### Share of Ni replaced by Pt as a means to set the mean nearest-neighbour distance of Ni4Si3Ge (Pm)

We determine, with PBE in the unnamed plane-wave code, the share of Ni replaced by Pt at which Ni4Si3Ge (Pm) attains a mean nearest-neighbour distance of 2.374 Å to within 0.007 Å. Calculations are available only at 0, 25, 50, 75 and 100 %.

A first calculation at 25 % yields 2.344 Å. Too low, but the trend is not yet known. A second run at 0 % yields 2.303 Å. Linear estimation puts the target at about 43 %. The nearest setting available is 50 %, giving 2.378 Å. With this result within tolerance, the search for 2.374 Å ends.